# Minimum direct gap among crystals that contain lead

The aim is to identify, among 13 crystals that contain lead, a crystal whose minimum direct gap is 0.84 eV within 0.20 eV. Calculations with PW91 in GPAW 26.7.0 are performed on one candidate at a time. The crystal structures used in these calculations had previously been relaxed with PBEsol. The mean atomic mass of each candidate is already known and is listed in the following table.

| candidate | mean atomic mass (u) |
|---|---|
| ZrTiPb2O6 (R3m) | 64.95 |
| PbTiO3 (P4mm) | 60.61 |
| PbSe (rock salt) | 143.09 |
| SnPbO3 (cubic perovskite) | 74.78 |
| SiPbB2O6 (R-3) | 35.29 |
| Pb4Se3S (I4/mmm) | 137.22 |
| TlPbI2Cl (P4/mmm) | 140.17 |
| CsPbIBr2 (P4/mmm) | 125.36 |
| HfSnPb2O6 (Pmm2) | 80.76 |
| GePbB2O6 (R-3) | 39.74 |
| TiSnPb2O6 (P4/mmm) | 67.70 |
| Sr2HfPbO6 (Amm2) | 65.69 |
| Pb3TeSe2 (P-6m2) | 151.19 |

Among crystals that contain lead, previous calculations indicate that a higher mean atomic mass generally accompanies a smaller minimum direct gap. The search is directed accordingly. Starting with HfSnPb2O6, the calculated minimum direct gap amounts to 2.50 eV. As the result is too high, CsPbIBr2 is chosen next, its mean atomic mass of 125.36 u being higher. It produces 1.28 eV. A linear estimate based on the last two calculations gives a mean atomic mass of approximately 141.45 u. The search continues with TlPbI2Cl, whose mean atomic mass of 140.17 u is the nearest available, and obtains 1.17 eV. The value lies above the target. The next candidate is therefore Pb3TeSe2, with a higher mean atomic mass of 151.19 u, and its calculation yields 0.84 eV. The value lies within the tolerance of the target, and the crystal sought has been identified after four runs.